### Using share of Se replaced by Te to steer Ta2Se3S (P3m1) toward a chosen lattice parameter a

We look for the share of Se replaced by Te that brings the lattice parameter a of Ta2Se3S (P3m1) to 3.502 Å, within 0.007 Å, calculating each setting with PBE+D3(BJ) in VASP. The settings available for the runs are 0, 33.3, 66.7 and 100 %, and no others.

The first run, at 100 %, gives 3.545 Å. The value from the first run, made at the extreme setting, is too high. With only one direction left, we take 66.7 % next. The result is 3.506 Å. That is within the tolerance, and the search ends after two runs.